Selecting from crystals that contain germanium by their minimum direct gaps

This section searches 10 crystals that contain germanium for a crystal with a minimum direct gap of 1.1 eV, to within 0.1 eV. Each candidate in turn is calculated in SIESTA 5.4.2 with PBE. The structures used here are those obtained from a preceding relaxation with PBEsol.

As a guide, the known mean atomic mass of each candidate is collected in the table that follows.

| candidate | structure | mean atomic mass (u) |
|---|---|---|
| Mg2GeSnN4 | Pc | 37.0 |
| Hf2GeSnO8 | Cmmm | 56.4 |
| SiGeO4 | Cmmm | 27.5 |
| Ge3Sn3N8 | Pm | 49.0 |
| Si3Ge | R3m | 39.2 |
| Si5GeC6 | Cm | 23.8 |
| Zr2SiGeO8 | Pm | 34.3 |
| Ge3N4 | P31c | 39.1 |
| HfSi2GeO8 | P3m1 | 36.3 |
| Zr2HfGeO8 | Pmm2 | 46.8 |

Earlier results for crystals that contain germanium show that those with a higher mean atomic mass mostly have a smaller minimum direct gap. This trend guides the choice of candidates.

A first calculation, for SiGeO4, yields a minimum direct gap of 2.9 eV.

The result lies above the target. The next candidate therefore has a higher mean atomic mass, namely Zr2HfGeO8 at 46.8 u, and gives 1.1 eV.

This crystal is the one sought, and the search ends after two runs.